# Locating, among crystals that contain gallium, a crystal of given formation energy

Among 8 crystals that contain gallium, I looked for one with a formation energy of −2.16 eV/atom within 0.07 eV/atom, calculating the formation energy with PBEsol in VASP for one candidate at a time. From earlier calculations, I compiled the volume per atom of all candidates, as listed below.

```
candidate	structure	volume per atom (Å³)
Al2GaIn3P6	P3m1	22.807
Y3GaCu4O8	C2/m	14.068
Y2GaTlO6	R3	13.030
Sc4GaIn2N7	I4mm	11.413
GaP	P4_2/mnm	21.202
GaAuNCl	R3m	14.970
Ga5As2P3	C2	21.058
V2GaInO8	P2	10.330
```

Among crystals that contain gallium, a larger volume per atom has in earlier calculations mostly gone together with a higher formation energy, and I relied on this to choose the next candidate.

My first calculation was for Ga5As2P3, giving −0.37 eV/atom. Since the result is above the target, the next candidate was Y2GaTlO6, with a smaller volume per atom of 13.030 Å³. This gave −2.44 eV/atom. A straight line through the last two results puts the target at a volume per atom of about 14.116 Å³. Of the remaining candidates, Y3GaCu4O8 comes closest, at 14.068 Å³, and it gave −2.12 eV/atom. This crystal is therefore the one I was looking for.